Using MACE with MACE-MPA-0, we calculate the elastic constant C44 of 12 crystals of space group P4/mmm that contain ruthenium one by one until one comes to 122 GPa, within 4 GPa.

Earlier calculations give the formation energy of each candidate:

```
candidate,formation energy (eV/atom)
MnCo2Ni2Pt2Ru,-0.04
Sr2TaRuO6,-2.58
SrRuSO2,-1.31
Ti4NiRu5,-0.54
CoRuSn4,-0.09
IrRu,-0.02
BaRuSO2,-1.28
ZnNiRu2,0.20
Nb2AgRu,0.01
CaRuSO2,-1.33
TiNb2Ru3,-0.39
RbRu2BiO6,-1.18
```

In earlier results for crystals of space group P4/mmm that contain ruthenium, the formation energy and the elastic constant C44 mostly rose together, with a higher formation energy matching a higher elastic constant C44. This informs which candidate comes next.

The first candidate is IrRu, and its elastic constant C44 comes out as 294 GPa. Since the value is above the target, we turn to CaRuSO2, with a lower formation energy of -1.33 eV/atom. It returns 12 GPa. From the last two results, a linear estimate points to a formation energy of roughly -0.82 eV/atom. Among those left, Ti4NiRu5 is closest with -0.54 eV/atom. It returns 88 GPa. Linear estimate from the last two results: a formation energy of about -0.19 eV/atom. The nearest remaining candidate, CoRuSn4 at -0.09 eV/atom, gives 29 GPa. CoRuSn4 did not follow the expected trend: its result lies further from the target. Other factors besides the formation energy matter, and the search continues. Since the value is below the target, we turn to MnCo2Ni2Pt2Ru, with a higher formation energy of -0.04 eV/atom. It returns 123 GPa. This is within the tolerance, so this crystal is the one sought.